## Search over pressure for a target lattice parameter c of B2TeS2 (I4_1md)

We search for the pressure that brings the lattice parameter c of B2TeS2 (I4_1md) to 8.55 Å ± 0.01 Å, using PBE in VASP. No settings other than 0, 1.5, 3 and 4.5 GPa can be run.

We start at 0 GPa and obtain 8.73 Å. The search moves to 1.5 GPa, because the value is too high and pressure usually shortens the lattice parameters. The result there is 8.67 Å.

The last two runs, joined by a straight line, point to about 4.5 GPa. At 4.5 GPa, the nearest setting available, the result is 8.56 Å. The tolerance is met, and the search concludes.